Minimum direct gap of K2Te (antifluorite) as a function of pressure

At which pressure does the minimum direct gap of K2Te (antifluorite) reach 3.03 eV, within 0.03 eV? Calculations with HSE06 in PySCF 2.15.1 answer this. The structures used here come from an earlier relaxation with r2SCAN. Values are available at 0, 1, 2 and 4 GPa. Other settings have no entries.

The first run, at 0 GPa, gives 2.85 eV.

The first result, from an end setting, was too low. Settings on one side are all that is left. We try 2 GPa next. The result is 3.21 eV.

A linear estimate places the target at about 1.0 GPa. So the next run is at 1 GPa, which gives 3.04 eV.

This is within the tolerance. The search ends here.